This section asks which of 12 crystals that contain gadolinium reaches a maximum atomic spin moment of 6.83 μB, to within 0.01 μB. Candidates are calculated one by one with PBE+U in VASP. Earlier calculations give the volume per atom of every candidate. These values are collected in the table below.

| candidate | volume per atom (Å³) |
|---|---|
| Gd2Pd9Ge3 (C2/c) | 17.12 |
| Gd8Hf2CuSb5 (I422) | 26.23 |
| Gd2LuRu4Ge4 (Immm) | 18.27 |
| Gd6Al16Os7 (Fm-3m) | 17.68 |
| Gd2CoRh5B2 (P4/mbm) | 14.51 |
| Gd2InRu (P6_3cm) | 24.18 |
| GdGa2Pd9 (I4_1/amd) | 16.76 |
| GdAlFe (Amm2) | 18.63 |
| Gd3B2O6F3 (C2/c) | 11.92 |
| Gd3Co2B6 (P6_3/m) | 14.20 |
| GdGa9Fe2 (P6/mmm) | 17.14 |
| Gd6Tl23B (Fm-3m) | 30.53 |

Among crystals that contain gadolinium, a larger volume per atom mostly goes with a larger maximum atomic spin moment, as earlier results show. The search uses this to choose the next candidate.

Beginning with Gd8Hf2CuSb5, the calculated maximum atomic spin moment is 7.14 μB. Since the result is too high, Gd3Co2B6 is chosen next for its smaller volume per atom of 14.20 Å³. It yields 6.91 μB. The result is above the target. The next candidate, Gd3B2O6F3, has a smaller volume per atom of 11.92 Å³ and gives 6.84 μB. This crystal is therefore the one that was sought.